At what pressure does the mean nearest-neighbour distance of ScAl2InN4 (P3m1) reach 1.959 Å, within 0.001 Å? Calculations with PBEsol in the unnamed code are used to answer this. The available settings are limited to 0, 1.5, 3 and 4.5 GPa.

At 4.5 GPa, the first run yields 1.949 Å.

It is known that pressure usually brings the atoms closer together. With the value so far too low, the search moves to 3 GPa, which yields 1.954 Å.

Drawing a straight line through the last two results gives about 1.5 GPa for the target. We use 1.5 GPa, the nearest available setting, and obtain 1.959 Å.

This meets the target of 1.959 Å within the tolerance, and no further runs are needed.